## The electron affinity across films with (110) faces and how to locate a target value

The task is to find, among 17 films with (110) faces, one whose electron affinity is 3.579 eV to within 0.200 eV. Each candidate is calculated in turn with r2SCAN in VASP 6.6.1. The structures used here had already been relaxed with another method, PBEsol. The following table gives the band gap for each candidate, as obtained in earlier calculations.

| candidate | crystal structure | film | band gap (eV) |
|---|---|---|---|
| ScAlN2(110) | P4/mmm | 10.7 Å | 1.730 |
| PbS(110) | rock salt | 18.8 Å | 0.284 |
| Mg2HgSi3N6(110) | – | 10 Å, Hg at the surface | 2.488 |
| GaAs(110) | zinc blende | 6.0 Å | 0.442 |
| MgGeAs2(110) | I-42d | 8.4 Å | 1.047 |
| CsKS(110) | half-Heusler | 10.9 Å | 2.223 |
| Ti3Sn3Se2S10(110) | – | 8 Å, Se at the surface | 0.800 |
| CdGeP2(110) | I-42d | 8.1 Å | 1.034 |
| La2YCu3O6(110) | C2/m | 7.2 Å | 2.674 |
| TiSnS4(110) | Imma | 12.5 Å | 0.748 |
| Be5Sn5Sb6P4(110) | – | 11 Å, P at the surface | 0.180 |
| SiO2(110) | C222_1 | 4.4 Å | 6.363 |
| Mg2Sn(110) | antifluorite | 11.9 Å | 0.163 |
| Al2SbP(110) | – | 9 Å, P at the surface | 1.032 |
| SiC(110) | zinc blende | 13.9 Å, H-capped | 2.042 |
| CdTe(110) | zinc blende | 11.4 Å | 1.804 |
| Cd2As2SeO6(110) | – | 11 Å, Se at the surface | 2.090 |

For films with (110) faces, earlier results give a useful rule: the band gap and the electron affinity mostly move in opposite directions, so a larger band gap points to a smaller electron affinity. We let this guide the search.

1. Our first calculation is for Al2SbP(110), with a result of 4.257 eV.
2. Too high. We therefore choose CdTe(110), with a larger band gap of 1.804 eV, and obtain 3.666 eV.

This crystal is the one we were looking for, since its result lies within the tolerance of the target.